The aim was to find the share of Ca replaced by Zn at which the lattice parameter c of CaTe (NiAs type) reached 7.04 Å, within 0.05 Å. Each run was a TM calculation in VASP. Only 0, 50, 83.3 and 100 % were available as settings for the runs.

The search began at 83.3 %, which gave 6.73 Å.

The value was below the target. With only one run the direction was unknown, so a second run followed at 100 %, giving 6.54 Å.

A linear estimate from the last two runs put the target at about 56 %, so the next run was at 50 %, the closest setting available. It gave 7.01 Å.

The result matched the target of 7.04 Å within the tolerance, and no further runs were made.

The table below gives the full list of runs described above, ordered as they were made.

```
share replaced (%)  c (Å)
83.3                 6.73
100                  6.54
50                   7.01
```